Among 12 crystals of space group P6_3/mmc, we look for one with a c-axis Drude plasma energy of 4.82 eV within 0.30 eV. r2SCAN calculations in the unnamed plane-wave code handle one candidate after the other. Earlier calculations supply these values of the volume per atom for the candidates:

```
candidate	volume per atom (Å³)
RuB2	8.86
SrIrAs	23.23
SrZnSi	23.83
SrRhAs	23.11
Ti2S	16.06
Ti2Al	16.45
Au	17.55
IrB2	9.50
Rh	13.74
Pt	15.34
OsB2	9.03
LiAuGe	16.61
```

The search draws on a trend from earlier results: crystals of space group P6_3/mmc with a larger volume per atom mostly have a lower c-axis Drude plasma energy.

The search begins with Ti2Al, which gives 3.86 eV. Since the value is too low, we move to a smaller volume per atom and calculate Pt (15.34 Å³), which yields 4.79 eV. The result falls within the tolerance of the target, so this crystal is the one sought, found after two runs.